**Step by step: reaching a chosen in-plane stress in W2Mo (CdI2 type) by changing the biaxial strain in the (0001) plane**

At which biaxial strain in the (0001) plane does the in-plane stress of W2Mo (CdI2 type) reach 7.322 GPa, within 0.800 GPa? We answer this with calculations using EAM in LAMMPS 22 Jul 2025. Runs are available at -1.5, -0.75, +0.75 and +1.5 % and at no other settings.

A first calculation at -0.75 % yields -3.948 GPa.

It helps to recall that more stretching needs more tensile stress. With the value too low, this points us toward +0.75 %, which gives 3.852 GPa.

Drawing a straight line through the last two results, we expect the target near +1.42 %. We run at +1.5 %, the closest setting we can use, and get 7.587 GPa.

We are now close enough to the target of 7.322 GPa, and the search is complete after three runs.

For reference, here are all the runs from this section, in the order they were carried out.

\begin{tabular}{lr}
\hline
strain (\%) & in-plane stress (GPa) \\
\hline
-0.75 & -3.948 \\
0.75 & 3.852 \\
1.5 & 7.587 \\
\hline
\end{tabular}